# Search over strain along [111] under uniaxial stress for a target phonon-limited hole mobility at 300 K across the stress in Li2Te (antifluorite)

The aim is to find the strain along [111] under uniaxial stress at which the phonon-limited hole mobility at 300 K across the stress of Li2Te (antifluorite) reaches 68 cm²/(V s), within 1 cm²/(V s). This is determined by calculations with PBEsol in Quantum ESPRESSO 7.5. Mobilities combine HSE06 bands (VASP) with GGA electron–phonon couplings (Quantum ESPRESSO). Runs can be carried out at -1.2, 0, +1.2 and +2.4 % and at no other settings.

The first setting tested was 0 %, giving 49 cm²/(V s).

Being below the target, this value calls for a second run to show which way to go. At −1.2 %, 42 cm²/(V s) was obtained.

From a straight line through the last two points, the target is expected at approximately +3.3 %, so the nearest available setting, +2.4 %, was used next, giving 68 cm²/(V s).

The target of 68 cm²/(V s) is thereby met within the tolerance, and the search was stopped.